This entry searches 14 crystals that contain magnesium for an effective electron mass of 0.526 mₑ within 0.020 mₑ, calculating one candidate at a time by GLLB-SC in GPAW 26.7.0. Before these calculations I relaxed the crystal structures with a different method, PBE.

I list the band gap of each candidate as found in earlier calculations.

\begin{tabular}{lrr}
\hline
candidate & structure & band gap (eV) \\
\hline
Mg3Te2Se & P6\_3mc & 3.86 \\
MgCd2HgSe4 & Pmm2 & 1.30 \\
Mg2Hg2TeSe3 & Cm & 1.03 \\
MgZn2Hg3S6 & P3m1 & 1.15 \\
MgSiP2 & I-42d & 2.53 \\
Mg6Te3Se2S & Cm & 3.79 \\
MgZn2CdSe2S2 & Cmm2 & 2.73 \\
Ba2MgB6O12 & R-3 & 9.03 \\
NaMgBO3 & C2/c & 7.26 \\
Mg3Zn3TeSe3S2 & P31m & 2.86 \\
MgZnCd2Te3Se & Pmm2 & 1.67 \\
MgZn3Si2Ge2N8 & P1 & 4.38 \\
MgSnPb4Se5S & Pm & 0.60 \\
MgZnSeS & Pmm2 & 3.59 \\
\hline
\end{tabular}

I choose candidates with the help of earlier results for crystals that contain magnesium: in these, the band gap and the effective electron mass mostly rise together, so a larger band gap points to a larger effective electron mass.

Mg3Zn3TeSe3S2 comes first and gives 0.168 mₑ.

The value falls short of the target. Next comes Ba2MgB6O12, with a larger band gap of 9.03 eV, and it gives 0.542 mₑ.

So this is the crystal the search was meant to find.